Here we have 10 crystals of space group Cc, and we look for one with a formation energy of -1.110 eV/atom, within 0.030 eV/atom. The formation energy is calculated for one candidate at a time with PET-OMAD-S+D3(BJ) in UPET 0.3.1. Each candidate's mean nearest-neighbour distance is known from earlier calculations, as shown in this table:

| candidate | mean nearest-neighbour distance (Å) |
|---|---|
| AlAgSeS | 2.3289 |
| Zn3AlGaN4 | 1.8668 |
| Al2S3 | 2.2165 |
| BaSeS | 2.5781 |
| ZnSiS3 | 2.1298 |
| Mg2CdSe3 | 2.5505 |
| Zn3GaBN4 | 1.7451 |
| Cd3Se2S | 2.5347 |
| Ga2S3 | 2.2374 |
| TaNb3P4 | 2.4870 |

To choose well, we use what earlier results show for crystals of space group Cc, namely that a larger mean nearest-neighbour distance mostly comes with a lower formation energy. We begin with Zn3GaBN4, and the result is -0.189 eV/atom. The value is above the target. We move to a larger mean nearest-neighbour distance and pick TaNb3P4, with 2.4870 Å, which gives -1.135 eV/atom. That is the crystal we wanted. The search ends here.